Searching crystals of three elements for a chosen maximum zone-centre phonon frequency without LO shift

The aim is to find, among 10 crystals of three elements, a crystal with a maximum zone-centre phonon frequency without LO shift of 397.77 cm⁻¹, allowing 10.00 cm⁻¹. Calculations with PBE+D3(BJ) in VASP are done for one candidate after another. The volume per atom of every candidate is already known from earlier calculations and is collected below.

| candidate | structure | volume per atom (Å³) |
|---|---|---|
| Al4Se3S | Pm | 23.8 |
| Hf3SeS5 | P3m1 | 22.0 |
| CdSnS2 | Cm | 22.0 |
| WTeS | P-3m1 | 20.7 |
| LiBiBr4 | R-3m | 27.4 |
| Mg2SbBr | R3m | 31.5 |
| TlSbO2 | P4mm | 18.6 |
| Bi2Te2Se | R-3m | 31.7 |
| Sb4Te5Se | C2/m | 30.6 |
| SiPbAs2 | R3m | 28.3 |

Earlier results for crystals of three elements show that those with a larger volume per atom mostly have a lower maximum zone-centre phonon frequency without LO shift. This trend guides the choice among the candidates.

Starting with Mg2SbBr, we obtain a maximum zone-centre phonon frequency without LO shift of 296.64 cm⁻¹. This is too low, so a crystal with a smaller volume per atom is chosen next: LiBiBr4, with a volume per atom of 27.4 Å³. It gives 221.89 cm⁻¹. For LiBiBr4, the value moved the wrong way despite its volume per atom, which shows that other factors play a part. The search goes on. As the value is too low, the next candidate should have a smaller volume per atom. For WTeS, with 20.7 Å³, the calculation gives 400.50 cm⁻¹. The search thus ends with this crystal, which matches the target of 397.77 cm⁻¹ within the tolerance. In total it took three runs.